Goal: find the strain along [001] under uniaxial stress at which the density of SrCuO2 (Cmcm) reaches 5.273 g/cm³, within 0.004 g/cm³. Calculations with CHGNet 0.3.0 in the chgnet package. We can compute at -3.6, -2.4, -1.2 and 0 %, and at no setting in between.

First run at -1.2 % gives 5.223 g/cm³. Current result: too low. Because stretching a crystal usually lowers its density, -2.4 % is the setting to try next. The run gives 5.251 g/cm³. Drawing a line through the last two results gives about -3.3 %. At -3.6 % the result is 5.274 g/cm³. That meets the target of 5.273 g/cm³ within tolerance. Search closed after three runs.